We searched 11 crystals that contain magnesium for one with a minimum direct gap of 6.13 eV, within 0.20 eV. Each candidate was calculated in turn with HSE06@PBE in GPAW. The structures used here had been relaxed with LDA. The mean atomic mass of each candidate is known and given in the table.

| candidate | structure | mean atomic mass (u) |
|---|---|---|
| SrMgO2 | R-3m | 36 |
| MgGeO3 | R-3 | 29 |
| MgZn2CdO4 | P3m1 | 41 |
| MgSiO3 | Pbcn | 20 |
| MgZn5O6 | P3m1 | 37 |
| Mg2SiGeN4 | P2_1 | 26 |
| MgZn2CdO4 | Pm | 41 |
| MgSiO3 | R-3 | 20 |
| MgSiO3 | C2/c | 20 |
| MgZnO2 | R-3m | 30 |
| Mg5HgTe6 | P3m1 | 91 |

Among crystals that contain magnesium, a higher mean atomic mass mostly goes with a smaller minimum direct gap, according to earlier results. This trend guided the search.

1. For MgSiO3 (R-3), the first candidate, the minimum direct gap is 8.50 eV.
2. The value is too high. The next candidate, MgZn2CdO4 (P3m1), has a higher mean atomic mass of 41 u and gives 2.04 eV.
3. A straight line through the last two results points to a mean atomic mass near 28 u. The nearest candidate left is MgGeO3 (29 u), and it gives 6.15 eV.

Its value matches 6.13 eV within the tolerance, so this crystal is the one we looked for.